### Screening crystals of space group P4_322 by lattice parameter c

Which of 10 crystals of space group P4_322 has a lattice parameter c of 8.74 Å, within 0.02 Å? We calculate the lattice parameter c for one candidate at a time, using PBE+U in VASP 6.6.1.

The table below gives the known mean atomic mass of every candidate.

```
candidate  mean atomic mass (u)
FeAgSbO4                     50
LiCrBiO4                     47
ZnCrRhO4                     41
NaMnSbO4                     38
NaVSbO4                      37
VCuBiO4                      55
LiMnSbO4                     35
NaNbFeO4                     34
NbNiAgO4                     46
TaFeCuO4                     52
```

For crystals of space group P4_322, earlier results show that the mean atomic mass and the lattice parameter c mostly rise together. So a higher mean atomic mass points to a larger lattice parameter c. I chose candidates with this in mind. First we calculate VCuBiO4. It gives 9.66 Å. Since the result is too high, we look for a lower mean atomic mass. LiMnSbO4 has 35 u. Its result is 8.72 Å. That matches the target of 8.74 Å within the tolerance. The search ends with this crystal.